Using PBEsol in FLEUR, we will search for the biaxial strain in the (100) plane at which the minimum direct gap of YScIn2N4 (Cm) comes to 1.00 eV, allowing a deviation of 0.02 eV. One detail to keep in mind is that the crystal structures were relaxed with r2SCAN before these calculations were made. In this tutorial, the only settings we can run are -2, -1, 0, +1 and +2 %.

The first calculation, at 0 %, gives 1.21 eV. Since the result is too high and a single run cannot show the direction, we try +1 % next, which gives 1.12 eV. Using a straight line through the two latest results, the estimate is about +2.3 %. The closest setting we can use is +2 %, and it yields 1.01 eV. That is within the tolerance of the target, so the search is finished.

The table below lists every run described above, in the order in which it was made.

```
strain (%)  minimum direct gap (eV)
0                              1.21
1                              1.12
2                              1.01
```